This section searches 11 crystals of space group C222 for a Young's modulus of 259 GPa, within 9 GPa. Calculations are done individually with UPET 0.3.1, using PET-OMAD-S. Values of formation energy for each candidate, from earlier calculations, are listed below.

```
candidate    formation energy (eV/atom)
In6SbAsP4                        -0.159
HfW2Si6                          -0.440
Al6SbAsP4                        -0.440
Mg3Cu2Ag3                        -0.095
Ga6SbAsP4                        -0.311
Ti2WMoSi8                        -0.576
ZnCd3P8                          -0.119
AlGa2In2Sb5                      -0.091
Ti2TaSi6                         -0.636
ZrTiV2Si8                        -0.571
SrCa3Si8                         -0.426
```

In earlier results for crystals of space group C222, formation energy and Young's modulus mostly change in opposite directions. Candidates are chosen accordingly.

1. The search starts with Ti2WMoSi8, which gives 289 GPa.
2. The result exceeds the target. The next candidate has a higher formation energy: ZrTiV2Si8 (-0.571 eV/atom), which gives 260 GPa.

With this result the target of 259 GPa is met. This is the crystal sought.